Determination of the biaxial strain in the (0001) plane at which SiGe5Sn3C9 (P31m) attains a specified mean nearest-neighbour distance

The aim is to find the biaxial strain in the (0001) plane at which SiGe5Sn3C9 (P31m) has a mean nearest-neighbour distance of 1.9873 Å, to within 0.0020 Å. Calculations were performed with PBEsol using VASP 6.6.1. Calculations are available only at the following settings: -2, -1, 0, +1 and +2 %.

A first calculation at 0 % gives 1.9791 Å.

As stretching a crystal usually moves its atoms apart, and the value obtained so far was too low, the search continued with +1 %. The result was 1.9870 Å.

The result is close enough to 1.9873 Å, so no further runs are needed. The search took two runs.